There are 9 candidates, all crystals of space group Pmn2_1. The goal is a minimum direct gap of 1.575 eV, with a tolerance of 0.090 eV. Calculations use HSE06 in the unnamed code, one crystal at a time. These calculations start from structures relaxed with r2SCAN.

Each candidate's mean atomic mass is listed below. No calculation is needed for it.

| candidate | mean atomic mass (u) |
|---|---|
| HfGeO4 | 52.5 |
| Li3TaO4 | 33.2 |
| HgSO4 | 49.4 |
| ZnCdTe2 | 108.2 |
| ZrGeO4 | 38.0 |
| ZnCdO2 | 52.4 |
| TiGeO4 | 30.7 |
| CdZnS2 | 60.5 |
| Al2SbAs | 62.7 |

Earlier results cover crystals of space group Pmn2_1. In these, the minimum direct gap is mostly smaller where the mean atomic mass is higher. The search uses this as a guide.

1. The search starts with TiGeO4. The result is 3.315 eV.
2. The result exceeds the target. So the search moves to a higher mean atomic mass, picking HfGeO4 (52.5 u). The result is 3.956 eV.
3. The rule of thumb fails for HfGeO4. The result moved away from the target. The mean atomic mass is only a partial guide. To lower the result, we selected CdZnS2, whose mean atomic mass of 60.5 u was higher, and obtained 2.591 eV.
4. By a linear estimate, the target lies near a mean atomic mass of 66.5 u. The next candidate is Al2SbAs (62.7 u), the closest left. It gives 1.510 eV.

This crystal meets the target of 1.575 eV. The search stops.